Here we search 13 crystals that contain phosphorus for one with a bulk modulus of 144.7 GPa, with a tolerance of 3.0 GPa. Each step is a MACE-MPA-0 calculation in MACE for a single candidate.

Here is the mean nearest-neighbour distance for each candidate, as found in earlier calculations.

| candidate | mean nearest-neighbour distance (Å) |
|---|---|
| GaIn2AsP2 (P3m1) | 2.503 |
| Al4GaP5 (I-4m2) | 2.378 |
| Ga2In3AsP4 (R3m) | 2.504 |
| CsMg4As2P (P4/mmm) | 2.805 |
| Ga3In3As4P2 (C222) | 2.509 |
| Al4AsP3 (R3m) | 2.387 |
| CdGeP2 (I-42d) | 2.420 |
| Li2MnCoP2 (P-4m2) | 2.363 |
| Ga4SbAs2P (Pmm2) | 2.456 |
| TaP4 (P4/mmm) | 2.287 |
| MnAsPO6 (P312) | 1.805 |
| In5Sb2As2P (Cm) | 2.682 |
| In6Sb3As2P (Cm) | 2.778 |

Earlier results tell us something helpful about crystals that contain phosphorus: those with a larger mean nearest-neighbour distance mostly have a lower bulk modulus. We let this guide the search. Starting with Ga3In3As4P2, we get a bulk modulus of 60.6 GPa. Too low. The next candidate should have a smaller mean nearest-neighbour distance, so we take MnAsPO6, at 1.805 Å, and get 144.2 GPa. This is within the tolerance of the target, so this crystal is the one we were looking for.